The aim of this numerical experiment is to find, among 15 crystals of four elements, one whose band gap is 6.31 eV within 0.20 eV. The band gap is calculated with HSE06@PBE in GPAW 26.7.0, one candidate at a time. The crystal structures were taken from an earlier relaxation with PBEsol. Already available for every candidate is the mean atomic mass, listed in the following table.

```
candidate	mean atomic mass (u)
BaZrSi2O7 (Imma)	36
Na2WSnO6 (R-3)	44
Y2GaInS6 (P-6m2)	55
Cs2Pb2BrCl5 (I4/mmm)	94
Cs4HfSnCl12 (R-3m)	70
YAgSO (P3m1)	61
ZnCdHgS3 (P3m1)	79
AlGaInN3 (C2/m)	42
TaIn2SbO8 (Cm)	55
KCNO (Pbcm)	20
AlIn2As2P (Pm)	73
YAl2InO6 (R3)	35
KLaZnH6 (P3m1)	28
HfSiSn2O8 (I-4)	48
MgCd3Se2S2 (Cmm2)	73
```

Since earlier results for crystals of four elements show a smaller band gap mostly accompanying a higher mean atomic mass, this relation serves as a guide in the search.

The search starts with YAgSO, whose band gap is calculated to be 2.05 eV.

To raise the value toward the target, a crystal with a lower mean atomic mass is chosen next: KCNO, at 20 u, which gives 6.24 eV.

With this value inside the tolerance, the crystal sought has been found, and the search ends after two runs.